The question is at which biaxial strain in the (0001) plane the in-plane stress of HfSeS (P3m1) reaches 1.198 GPa, within 0.100 GPa. I answer it with PBE+D3(BJ) calculations in GPAW. I can run the calculations at -1, -0.5, +0.5 and +1 % and at no other settings.

Starting at -1 %, I get a value of -1.607 GPa. The value so far is too low. Since more stretching needs more tensile stress, I move to -0.5 %, which gives -0.788 GPa. A straight line through the last two results points to about +0.71 %. I run +0.5 %, the closest setting available, and it gives 0.759 GPa. From the last two runs, a linear estimate gives about +0.78 %. The nearest available setting is +1 %, and there I get 1.489 GPa. Although 1.198 GPa falls between the results for the neighbouring settings +0.5 % and +1 %, neither of them comes within the tolerance, so the search ends without a match. Of the two, +1 % comes closest with 1.489 GPa, and interpolating linearly between them puts the target near +0.80 %.